This search concerns TaB2 (P6/mmm). We want its lattice parameter a to come to 3.0844 Å, within 0.0040 Å, by choosing the share of Ta replaced by Mo. Each setting is calculated with rSCAN in VASP. Only a fixed set of settings is available. These are 0, 33.3, 66.7 and 100 %.

We start at 66.7 %. The result is 3.0559 Å. The value falls short of the target. A second run is needed to see the trend. At 100 % we get 3.0104 Å. By a straight line through the last two points, the target lies at about 46 %. We run at 33.3 %, the nearest setting. This gives 3.0583 Å. The result moved toward the target and stopped short. The next setting is 0 %, further on. It yields 3.0865 Å. The result agrees with 3.0844 Å within the tolerance. The search ends after four runs.